**Which of the crystals that contain phosphorus has the band gap I want?**

The question now is which of 10 crystals that contain phosphorus has a band gap of 0.9 eV, to within 0.1 eV. I calculate the band gap with PBEsol+SOC in GPAW 26.7.0, one candidate at a time. The crystal structures had been relaxed beforehand with a different method, PBEsol.

For every candidate the mean atomic mass is known in advance, as the following table shows.

| candidate | mean atomic mass (u) |
|---|---|
| Ga3SbP2 (P3m1) | 65.48 |
| Al2BP3 (Imm2) | 26.28 |
| Ga6AsP5 (P-4m2) | 54.01 |
| ZrCu2P2 (P-3m1) | 56.05 |
| Ga3InAs3P (Pm) | 72.47 |
| GaAlP2 (R3m) | 39.66 |
| GaAlP2 (P3m1) | 39.66 |
| AlGa2P3 (Cm) | 43.23 |
| Al2GaAs2P (Imm2) | 50.75 |
| Al3InAs3P (Pm) | 56.44 |

Within crystals that contain phosphorus, earlier results point to a trend: the mean atomic mass and the band gap mostly move in opposite directions. I choose the next candidate with this in mind.

Starting with Al2GaAs2P, I get 1.3 eV.

The result is too high. The next candidate should have a higher mean atomic mass, so I take Al3InAs3P, with 56.44 u, and obtain 1.1 eV.

A linear estimate from the last two runs gives a mean atomic mass of about 62.13 u. The closest candidate still available is Ga3SbP2, at 65.48 u, and it comes out at 0.0 eV.

Let me sum up where the search stands after three runs. Judging by the results and the rule I followed, the mean atomic mass I need lies between 56.44 u and 65.48 u. No candidate left untried has a mean atomic mass in that window. The best I found was 1.1 eV, for Al3InAs3P.